Aim: find the share of Sn replaced by Ti at which SnO2 (rutile) has a mean nearest-neighbour distance of 1.934 Å, within 0.006 Å, using HSE06 in the unnamed plane-wave code. Runs are possible only at 0, 25, 50, 75 and 100 %.

The first run, at 0 %, gives 2.059 Å. Because the first run already sits at the end of the available range and its result is too high, the search continues on the one remaining side with 25 %, which yields 1.996 Å. The linear estimate from the last two runs is about 50 %, so the next run is at 50 %, the nearest setting: 1.963 Å. A straight line through the last two runs reaches the target at about 72 %. The nearest available setting, 75 %, gives 1.953 Å. The last step moved toward the target but fell short, so the next run is at 100 %, further on. It gives 1.938 Å. That is close enough to the target of 1.934 Å, and the search stops after five runs.